Question: at which biaxial strain in the (010) plane does the volume per atom of CoNi3Si3Ge (Pm) come to 11.752 Å³, within 0.005 Å³? I answer it with LDA calculations in CP2K 2026.2. Only 0, +1, +2 and +3 % can be computed, so I stay with those.

I begin with 0 % and get 11.687 Å³.

I need to correct a value that is too low. Given that stretching a crystal usually gives it more volume, the setting to try is +2 %. It yields 11.753 Å³.

This result is within the tolerance, so no further runs are needed.

Between the runs, the exact target of 11.752 Å³ would lie at about +1.97 %.